Density of BeTe (zinc blende) as a function of pressure

The question is this. At what pressure does the density of BeTe (zinc blende) reach 5.29 g/cm³, within 0.02 g/cm³? We answer it with PBEsol calculations in VASP 6.6.1. Calculations can be run at 0, 2, 4 and 6 GPa, and at no other setting.

A first calculation at 4 GPa gives 5.45 g/cm³.

The current value is too high. It is known that pressure raises the density. This points towards 2 GPa, which gives 5.30 g/cm³.

That is close enough to 5.29 g/cm³. The search stops after two runs.